Among 13 crystals that contain germanium, I looked for one with a band gap of 3.22 eV to within 0.20 eV. The calculations were done with PBE0 in VASP, one candidate at a time. I should mention that the geometries were relaxed with PBEsol before these calculations were done. Below, each candidate is listed with its mean atomic mass, which was known beforehand.

```
candidate	structure	mean atomic mass (u)
SiGe15	Pm	70
Si5GeN8	Pm	23
Sr3GeSe4	Pm-3m	81
GeO2	P4_12_12	35
Si5Ge3	Cm	45
GeSnO4	P2_1/c	43
Li2Al2SiGe	P-4m2	28
SiGeO4	F-43m	27
SiGe4SnN8	Pm	39
TiGe2O6	C2	32
SiGeO4	Cmmm	27
GeSnO4	I4_1md	43
NbGe2SbO6	Amm2	46
```

What helps here is that, for crystals that contain germanium, earlier results show a higher mean atomic mass mostly going with a smaller band gap. I picked candidates on that basis. Starting with Si5Ge3, the result was 1.84 eV. That is too low, so the next candidate has a lower mean atomic mass: GeO2, with 35 u. It gave 6.07 eV. Since the result is above the target, I moved to a higher mean atomic mass and took GeSnO4 (P2_1/c) (43 u), which gave 3.30 eV. Since that is close enough to 3.22 eV, this crystal is the one the search was meant to find, and the search ends after three runs.